This record asks which of 9 crystals that contain tellurium has a volume per atom of 24.00 Å³, to within 0.60 Å³. The volume per atom is calculated for one candidate at a time with PBE+D3(BJ) in the unnamed plane-wave code. The candidates and their previously known mean atomic mass are listed here.

\begin{tabular}{lr}
\hline
candidate & mean atomic mass (u) \\
\hline
Al2Te2O (P-3m1) & 65.0 \\
HgTe (zinc blende) & 164.1 \\
SnTe (rock salt) & 123.2 \\
Ga8TeS7 (Pm) & 56.9 \\
Bi2Te3 (R-3m) & 160.2 \\
MoTe2 (2H-MoS2 type) & 117.0 \\
TeO2 (P2\_12\_12\_1) & 53.2 \\
BiTe (rock salt) & 168.3 \\
GeSb2Te4 (R-3m) & 118.1 \\
\hline
\end{tabular}

The choice was guided by earlier results for crystals that contain tellurium: where the mean atomic mass is higher, the volume per atom is mostly larger as well.

1. GeSb2Te4 is calculated first and gives 29.91 Å³.
2. As the result exceeds the target, the next candidate has a lower mean atomic mass. Al2Te2O (65.0 u) yields 19.77 Å³.
3. The value is below the target, so MoTe2 is chosen for its higher mean atomic mass of 117.0 u. Its result is 24.17 Å³.

The result lies within the tolerance, which makes this the crystal being looked for.